### Matching a formation energy within crystals of space group I-4

This search goes through 14 crystals of space group I-4 until one reaches a formation energy of -0.6732 eV/atom within 0.1000 eV/atom. Calculations use PBE in GPAW 26.7.0, one candidate at a time.

Earlier calculations give the following values of mean nearest-neighbour distance for the candidates.

```
candidate	mean nearest-neighbour distance (Å)
BaCuSnTe4	2.808
Be2SiGeAs4	2.307
Al5AsP4	2.396
ZnSO4	1.575
BaSrZrSnO6	2.220
AlAsO4	1.721
MgAu2SnS4	2.483
SnO2	1.960
LiIn2AgTe4	2.797
BaSrTiSnO6	2.154
ZnGa2Se4	2.467
AlGaAg2Te4	2.698
Cu2GePbSe4	2.524
BaSrHfSnO6	2.218
```

In earlier results for crystals of space group I-4, the formation energy is mostly higher where the mean nearest-neighbour distance is larger. The search relies on this within these crystals.

We start with BaSrZrSnO6. Its formation energy comes out as -2.7515 eV/atom. That is too low, so a crystal with a larger mean nearest-neighbour distance comes next: BaCuSnTe4, with a mean nearest-neighbour distance of 2.808 Å. It gives -0.5003 eV/atom. A linear estimate from the last two results points to a mean nearest-neighbour distance near 2.763 Å. The closest remaining candidate is LiIn2AgTe4, at 2.797 Å, with a result of -0.4655 eV/atom. The result for LiIn2AgTe4 moved away from the target, against the rule of thumb, so the mean nearest-neighbour distance is not all that counts. Since the value is too high, we choose Cu2GePbSe4, whose mean nearest-neighbour distance is smaller at 2.524 Å. The result is -0.2260 eV/atom. Contrary to the rule of thumb, Cu2GePbSe4 moved the result away from the target. The mean nearest-neighbour distance alone does not decide. Since the value is too high, we choose Al5AsP4, whose mean nearest-neighbour distance is smaller at 2.396 Å. The result is -0.6041 eV/atom. This crystal meets the target of -0.6732 eV/atom within tolerance, so the search stops.